**Tuning the Fermi velocity of CoPtO2 (R-3m) by varying the biaxial strain in the (0001) plane**

Goal: the biaxial strain in the (0001) plane at which CoPtO2 (R-3m) has a Fermi velocity of 5.472 ×10⁵ m/s, within 0.005 ×10⁵ m/s. Calculations with PBE in GPAW 26.7.0. Only -2.25, -1.5, -0.75 and 0 % are available as settings.

First run at −1.5 %: 5.461 ×10⁵ m/s.

Below target, direction unknown. Second run at −0.75 %: 5.485 ×10⁵ m/s.

No match. The target of 5.472 ×10⁵ m/s sits between the results for the adjacent settings −1.5 % and −0.75 %, both outside tolerance. −1.5 % is closest with 5.461 ×10⁵ m/s. A straight line between the two results meets the target at roughly −1.16 %.